Using LDA in VASP, we search for the strain along [010] under uniaxial stress that gives BaZrGe2 (Pmn2_1) a volume per atom of 22.93 Å³, within a tolerance of 0.02 Å³. Calculations can be done at -2, -1, 0, +1 and +2 % and at no other settings.

The first run, at +1 %, gives 23.18 Å³. So far the result is too high. We know that stretching a crystal usually gives it more volume. That points us to 0 %, and this run gives 23.09 Å³. From a linear estimate, the target should lie near -1.8 %. The closest setting available is -2 %, giving 22.92 Å³. That meets the target, so we stop after three runs.